Among 14 crystals that contain nitrogen, one with a band gap of 1.2 eV ± 0.1 eV is sought. Each candidate is calculated in turn, using SCAN in VASP 6.6.1. Before these calculations, all structures had been relaxed with PBEsol. Known mean atomic mass for all candidates:

| candidate | mean atomic mass (u) |
|---|---|
| HfMoN2 (P3m1) | 75.61 |
| AlIn3N4 (R3m) | 53.43 |
| AlBPN (Pmc2_1) | 20.69 |
| CeHfN2 (P4/mmm) | 86.66 |
| GaB2SbN2 (Cm) | 40.19 |
| InAlN2 (R3m) | 42.45 |
| B3PN2 (I-4m2) | 15.24 |
| LaHfN2 (P4/mmm) | 86.35 |
| Mg2VBiN4 (I-4m2) | 45.57 |
| GeSn2N4 (Pm) | 52.30 |
| ScN (rock salt) | 29.48 |
| ZrNbNO3 (P2_1) | 41.02 |
| AlAsN2 (P3m1) | 32.48 |
| TaNbN2 (P321) | 75.47 |

For crystals that contain nitrogen, earlier results indicate that band gaps mostly fall as mean atomic masses rise. Candidates are chosen accordingly.

The first candidate is ZrNbNO3, with a band gap of 2.8 eV. A candidate with a higher mean atomic mass should bring the value down. The next one is CeHfN2, whose mean atomic mass is 86.66 u, and it gives 0.0 eV. By a linear estimate from the last two results, the target lies at about 67.10 u in mean atomic mass. Next is TaNbN2 (75.47 u): 0.0 eV. The value is too low. InAlN2, with a lower mean atomic mass of 42.45 u, comes next and gives 1.2 eV. This crystal is the one sought. Search complete.